The task: find the strain along [100] under uniaxial stress at which the band gap of LaHfNO2 (I2_12_12_1) comes to 3.139 eV, within 0.010 eV. The runs use LAK in VASP. Structure relaxation was done separately, with r2SCAN. We may pick from -1, -0.5, 0, +0.5 and +1 %. No other setting can be run.

The first run, at 0 %, gives 3.110 eV. The result is too low. One run says nothing about direction. So −1 % is tried. The result is 3.204 eV. By a straight line through the last two points, the target lies at about −0.31 %. The run at −0.5 %, the nearest setting, gives 3.158 eV. Between −0.5 % and 0 % lies the target, 3.139 eV. These two settings are neighbours. Yet neither result is within the tolerance. The nearer one is −0.5 %, giving 3.158 eV. Drawing a straight line between them, the target is reached at about −0.30 %.